The question is which of 15 crystals of space group Pmmm has a density of 9.5 g/cm³ to within 0.3 g/cm³. The density is obtained candidate by candidate from PBE calculations in the unnamed plane-wave code. The table below gives the mean atomic mass of each candidate, which is already known.

| candidate | mean atomic mass (u) |
|---|---|
| Ti2NbRu4W | 97.09 |
| CsKPdBr4 | 85.43 |
| ZrTiSi2 | 48.82 |
| HfSiGe2O8 | 39.99 |
| HfTi3Si4 | 54.30 |
| Cr3FeC4 | 32.48 |
| Zn6Ni5Au | 73.56 |
| VCr3C4 | 31.87 |
| CoNiAuSn | 108.33 |
| Fe6Co5Ni | 57.37 |
| Ti3NbSi4 | 43.61 |
| TiTaSi2 | 71.25 |
| Cr3NiC4 | 32.84 |
| VMnB4 | 24.85 |
| CoPdPtRu | 115.38 |

To decide which candidate to try, we rely on earlier results for crystals of space group Pmmm, in which those with a higher mean atomic mass mostly also have a higher density. The first candidate is Cr3NiC4, whose density comes out at 6.4 g/cm³. As this falls short, the next choice is Fe6Co5Ni, whose mean atomic mass of 57.37 u is higher, and its result is 8.3 g/cm³. Taking the last two results as points on a straight line places the target at a mean atomic mass near 72.86 u. With 73.56 u, Zn6Ni5Au is the nearest remaining candidate. It gives 9.6 g/cm³. With 9.6 g/cm³, Zn6Ni5Au meets the target of 9.5 g/cm³, and the search ends after three runs.